Here is a search problem. Which of these 8 crystals of two elements has a band gap of 1.7 eV to within 0.1 eV? We answer it with the unnamed code at the PBE level, one candidate after another. Here is the shortest interatomic distance of each candidate, taken from earlier calculations.

| candidate | structure | shortest distance (Å) |
|---|---|---|
| GeO2 | P3_121 | 1.77 |
| GaN | Pnma | 1.90 |
| TiP | CsCl type | 2.66 |
| CdTe | rock salt | 3.06 |
| CaF2 | fluorite | 2.39 |
| SiC | Pnma | 1.84 |
| Al2Cu | I4/mcm | 2.44 |
| GeTe | R3m | 2.85 |

Earlier results for crystals of two elements show that those with a larger shortest interatomic distance mostly have a smaller band gap. We use this to guide the choice.

Our first calculation is for GeTe, and it gives a band gap of 0.6 eV.

Being below the target, the result points to a smaller shortest interatomic distance. For Al2Cu (shortest interatomic distance 2.44 Å), the calculation gave 0.0 eV.

The result for Al2Cu moved away from the target, against the rule of thumb. So the shortest interatomic distance is not all that counts here. Since the result is too low, GaN comes next. Its shortest interatomic distance of 1.90 Å is smaller. The calculation gives 1.6 eV.

That matches the target of 1.7 eV, so the search ends with this crystal.